The task is to find which of 16 sheets that contain zinc has an ionisation energy of 6.71 eV, within 0.10 eV. The ionisation energy is calculated for one candidate at a time, with HSE06@PBE in GPAW. The geometries were taken from an earlier relaxation with PBEsol, a method different from the one used here. We begin from the band gaps obtained in earlier calculations, shown for each candidate in the table that follows.

| candidate | band gap (eV) |
|---|---|
| Zn2In2O5 | 2.90 |
| ZnTeO4 | 3.79 |
| ZnI2 | 2.87 |
| ZnSiCl6 | 5.36 |
| ZnAl2O4 | 3.71 |
| ZnHgCl4 | 4.02 |
| ZnWO4 | 5.57 |
| ZnGeBr6 | 2.62 |
| ZnSeO4 | 3.37 |
| ZnGeCl6 | 4.05 |
| ZnSnCl6 | 4.54 |
| ZnPbCl6 | 3.02 |
| ZnHgI4 | 1.89 |
| ZnCdF4 | 6.36 |
| ZnSnI2Br4 | 2.52 |
| ZnBr2 | 4.74 |

Within sheets that contain zinc, those with a larger band gap have in earlier results mostly shown a higher ionisation energy, so the band gap serves as a guide when choosing among the candidates. The first candidate is ZnGeCl6, whose ionisation energy comes out at 8.71 eV. The result is too high, so we pick ZnHgI4, which has a smaller band gap of 1.89 eV. Its calculation gives 6.46 eV. A straight line through the last two results puts the target at a band gap of about 2.13 eV. Of the candidates left, ZnSnI2Br4 comes nearest with 2.52 eV, and it gives 7.30 eV. After three runs, the search stops without finding the crystal it was meant to find. The rule behind the search and the values obtained so far place the wanted band gap between 1.89 eV and 2.52 eV, but no remaining candidate has a band gap in that range. Of the crystals computed, ZnHgI4 came closest, with 6.46 eV.